Determination of the pressure at which Au (fcc) attains a specified lattice parameter a

The pressure at which the lattice parameter a of Au (fcc) reaches 4.0689 Å, within 0.0030 Å, is sought. It is determined by calculations with PBEsol in GPAW 26.7.0. Calculations are available only at the settings 0, 2.5, 5 and 7.5 GPa.

At 0 GPa, a value of 4.1044 Å is obtained. So far the value is too high. It is known that pressure usually shortens the lattice parameters, and the search is therefore moved to 5 GPa, where 4.0682 Å results. With this result inside the tolerance, the search is complete after two runs. The exact target, 4.0689 Å, corresponds to about 4.90 GPa when the runs are interpolated.